# Tuning the lattice parameter a of Y2AlBN4 (Cm) by varying the pressure

In this example, the pressure is sought at which the lattice parameter a of Y2AlBN4 (Cm) reaches 11.0062 Å, within 0.0200 Å. The question is answered by calculations with r2SCAN in VASP 6.6.1. For this question, the settings at which runs can be carried out are 0, 2.5, 5, 7.5 and 10 GPa, and no others.

First, the calculation is run at 0 GPa, giving 11.1280 Å. A value that is too high has been obtained. As pressure usually shortens the lattice parameters, the next run is made at 2.5 GPa. This run yields 11.0155 Å. The result is close enough to the target, 11.0062 Å, and no further runs are needed. In total, two runs were made.